To find a crystal among 11 crystals that contain cobalt whose volume per atom equals 12.168 Å³ within 0.300 Å³, we calculated the volume per atom candidate by candidate using MACE-MPA-0 in MACE. The mean atomic mass of each candidate is already known and is listed in the following table.

| candidate | structure | mean atomic mass (u) |
|---|---|---|
| Fe2Co4SiSb | R-3m | 62 |
| Mn2CoAgSb2 | R3m | 87 |
| CoPtMo2 | P3m1 | 111 |
| CoW3 | Fm-3m | 153 |
| CoCuPt2 | P2/m | 128 |
| Co3Ag3Sn2 | Pmm2 | 92 |
| CrGaCo2 | Heusler | 60 |
| FeCo2Ni3Pd2 | Pm | 70 |
| FeCo2Pd3 | Pmm2 | 82 |
| V2CoNi3Sn2 | Pn-3m | 72 |
| Zr4CoAu | I422 | 103 |

The choice of candidates was guided by earlier results for crystals that contain cobalt, in which a higher mean atomic mass mostly goes together with a larger volume per atom.

1. We began with CrGaCo2, for which the calculation yields 11.733 Å³.
2. The value falls short of the target, and we therefore selected Fe2Co4SiSb, whose mean atomic mass of 62 u is higher. Its calculation gives 12.128 Å³.

The crystal thus meets the target of 12.168 Å³ within the tolerance and is the one the search was aimed at.